We search among 11 crystals that contain hafnium for one whose volume per atom equals 22.846 Å³ to within 0.400 Å³. Each candidate is calculated in turn, using MACE-MPA-0+D3(BJ) in MACE.

For each candidate, the mean atomic mass is known in advance, as shown in the following table.

```
candidate,structure,mean atomic mass (u)
Sr3Hf2SnO9,Cmmm,58.8
ZrHf3Se5S3,P3m1,93.1
ZrHfN2O,Cm,62.7
BaSrHf2O6,R3m,67.8
HfTiSn2O8,Imm2,49.3
HfTiS4,I4_1/amd,59.1
BaSrHf2O6,Fm-3m,67.8
LiHfTiBiO6,F-43m,53.8
ZrHf2SnO8,I-42m,57.9
HfSi3O8,C2/m,32.6
ZrHfO4,P2_1/c,55.6
```

Among crystals that contain hafnium, a higher mean atomic mass has mostly gone together with a larger volume per atom in earlier results, and the search uses this to decide which candidate to try.

Our first calculation is for Sr3Hf2SnO9, and it returns a volume per atom of 13.812 Å³. The result falls short of the target. We therefore choose ZrHf3Se5S3, with its higher mean atomic mass of 93.1 u, and the calculation gives 23.087 Å³. This is within the tolerance around the target of 22.846 Å³, so the crystal sought has been found.